# Adjusting the biaxial strain in the (100) plane to set the density of Al2NiPt (Pmn2_1)

We sought the biaxial strain in the (100) plane at which Al2NiPt (Pmn2_1) had a density of 9.12 g/cm³, within 0.02 g/cm³, and answered the question with PBE in CP2K 2026.2. Calculations could be performed at -3, -2, -1 and 0 %, and at these settings alone.

Starting at 0 %, the calculation gave 9.08 g/cm³. The value obtained so far was too low. Since stretching a crystal usually lowers its density, the next run used −2 %, which gave 9.29 g/cm³. Because the target fell between the results obtained at −2 % and 0 %, the following run was made at −1 %. It gave 9.18 g/cm³. The search ended without success. Between the neighbouring settings −1 % and 0 % the result crossed the target of 9.12 g/cm³, but both values lay outside the tolerance. The nearer of the two was 0 %, at 9.08 g/cm³, and a straight line between them gave about −0.4 % for the target.